We want the pressure that brings the density of BSbN2 (Pmmn) to 6.02 g/cm³, give or take 0.01 g/cm³. Calculations with rev-vdW-DF2, run in VASP 6.6.1, are used to find it. We can run at 0, 1.5, 3 and 4.5 GPa and at no other settings.

We begin at 0 GPa, which gives 5.72 g/cm³. Current result too low. Physically, pressure raises the density. That points towards 3 GPa, which returns 5.93 g/cm³. On a straight line through the last two results, the target would lie at about 4.3 GPa. The nearest setting to hand is 4.5 GPa. It gives 6.02 g/cm³. This meets the target of 6.02 g/cm³ to within the tolerance, and the search ends.